## Searching crystals of two elements for a target maximum zone-centre phonon frequency without LO shift

We look among 9 crystals of two elements for a maximum zone-centre phonon frequency without LO shift of 212 cm⁻¹ within 20 cm⁻¹, calculating one candidate after another with PBEsol+SOC in the unnamed plane-wave code. Earlier calculations give the mean nearest-neighbour distance of each candidate:

| candidate | structure | mean nearest-neighbour distance (Å) |
|---|---|---|
| ThBi | CsCl type | 3.36 |
| ThAs | CsCl type | 3.12 |
| TaAl3 | I4/mmm | 2.71 |
| SnO2 | P4_2/nmc | 2.03 |
| HfO2 | P4_2/nmc | 2.06 |
| Li3Bi | Fm-3m | 2.88 |
| ThSb | CsCl type | 3.30 |
| ThP | CsCl type | 3.04 |
| LaHg | CsCl type | 3.32 |

For crystals of two elements, earlier results link a larger mean nearest-neighbour distance mostly to a lower maximum zone-centre phonon frequency without LO shift. The next candidate is picked accordingly. The first candidate is ThBi, with a maximum zone-centre phonon frequency without LO shift of 104 cm⁻¹. Too low. Next is ThP, whose mean nearest-neighbour distance is smaller (3.04 Å). Result: 208 cm⁻¹. This is the crystal sought. The search took two runs.